To find out which strain along [111] under uniaxial stress brought the density of BaTiO3 (cubic perovskite) to 6.12 g/cm³ (within 0.01 g/cm³), I did a series of calculations in VASP 6.6.1 with PBEsol. Runs were possible at -3, -1.5, 0, +1.5 and +3 % and at no other settings.

Starting at +3 %, I got 6.02 g/cm³. With the result too low, I used the fact that stretching a crystal usually lowers its density to pick the side of the next step. +1.5 % gave 6.07 g/cm³. The last two runs, joined by a straight line, pointed to about 0.0 %. The closest setting I could use was 0 %, and it gave 6.12 g/cm³. With that run inside the tolerance, the search was complete after three runs.